Goal: find the shear strain between [110] and [001] at which CdSiAs2 (I-42d) has a minimum direct gap of 1.20 eV within 0.01 eV, using B3LYP+SOC calculations in the unnamed plane-wave code. At settings other than 0, +1.5, +3 and +4.5 %, no runs can be done.

At 0 %, the first run gives 1.25 eV. With the first run at a limit of the range and its value too high, the remaining choices all lie on one side. The run at +1.5 % yields 1.23 eV. Since the last step fell short, the next run goes further, to +3 %, and gives 1.20 eV. The target of 1.20 eV is met within the tolerance, and the search is complete after three runs.